Which of the crystals that contain antimony has the volume per atom we are after

Among 15 crystals that contain antimony, I looked for one with a volume per atom of 23.99 Å³, within 0.30 Å³, calculating one at a time with r2SCAN+D3(BJ) in VASP 6.6.1.

Here are the known values of the mean atomic mass for all the candidates.

| candidate | structure | mean atomic mass (u) |
|---|---|---|
| SbAsS2I2 | P2_1/m | 85.77 |
| GaSbTeSe2 | P3m1 | 95.41 |
| BiSbS4 | P-1 | 76.50 |
| RbK2Au3Sb2 | R3m | 124.76 |
| BiSbTe2Se | P2/m | 132.98 |
| GaSb | wurtzite | 95.74 |
| BiSb3Te2Se4 | Cm | 114.53 |
| Al4Sb2AsP | P-42m | 57.17 |
| SbAsTe2Se | R3m | 106.17 |
| Sb2Te | P-3m1 | 123.71 |
| LiSbSe2 | R-3m | 71.66 |
| ScSb3Te2Se4 | Cm | 98.13 |
| Sb4Se3 | R-3m | 103.42 |
| BiSb3S6 | Cm | 76.66 |
| Al4Ga2Sb3As2P | Pm | 66.12 |

For crystals that contain antimony, previous results suggest that the mean atomic mass and the volume per atom mostly rise together. Candidates with a higher mean atomic mass should therefore have a larger volume per atom, and I chose on that basis.

The first candidate was LiSbSe2, and its volume per atom came out as 22.47 Å³.

That is too low, so the next candidate needed a higher mean atomic mass: SbAsS2I2, with 85.77 u. It gave 28.91 Å³.

The last two results, joined by a straight line, point to a mean atomic mass of about 74.99 u. Among those left, BiSbS4 is closest with 76.50 u. Its result was 23.90 Å³.

This one fits, and the search ended after three runs.